### Finding the pressure that gives Al2CoNi (P4/mmm) the wanted minimum optical phonon frequency

At which pressure does the minimum optical phonon frequency of Al2CoNi (P4/mmm) come to 189.87 cm⁻¹, within 0.60 cm⁻¹? Calculations with PBEsol in VASP 6.6.1 answer this. The settings that can be run are 0, 1.5, 3, 4.5 and 6 GPa, and nothing in between.

We start at 0 GPa and obtain 186.76 cm⁻¹. Since the starting setting was an extreme one and its result came out too low, the search can only move in one direction. Trying 1.5 GPa gives 189.90 cm⁻¹. That is close enough to 189.87 cm⁻¹ to lie within the tolerance, so the search stops after two runs.